**Finding the biaxial strain in the (0001) plane that gives SiC (P3m1) a chosen elastic constant C11**

Calculations in Quantum ESPRESSO 7.5 with PBEsol are used here. They should find the biaxial strain in the (0001) plane at which SiC (P3m1) reaches an elastic constant C11 of 438.30 GPa, within 4.00 GPa. The choice of settings is fixed. Calculations can be done at -1.5, -0.75, 0, +0.75 and +1.5 %, and at no other values.

We start at 0 %. The result is 479.72 GPa. Above target. To learn which way to move, a second run is made at −1.5 %. It gives 521.05 GPa. Next comes a linear estimate. The last two runs point to about +1.50 %. At +1.5 %, the closest setting, the result is 439.19 GPa. That is close enough to 438.30 GPa. The search stops after three runs.

The next table collects the runs described above. Their order is the order in which they were made.

| strain (%) | C11 (GPa) |
|---|---|
| 0 | 479.72 |
| −1.5 | 521.05 |
| 1.5 | 439.19 |